The question here: at what biaxial strain in the (001) plane does the mean nearest-neighbour distance of Y2ZnRh (P4/mmm) reach 3.0337 Å, within 0.0040 Å? We answer it with MACE-MPA-0 calculations in MACE 0.3.16. In this set of calculations, runs are possible at -3, -1.5, 0, +1.5 and +3 % and nowhere in between.

We start at 0 % and get 3.0145 Å. We are too low at the moment. Recall that stretching a crystal usually moves its atoms apart. Following that, we try +1.5 % next, which gives 3.0352 Å. That is within the tolerance, so the search ends here after two runs. Interpolated between the runs, the setting for exactly 3.0337 Å comes out near +1.39 %.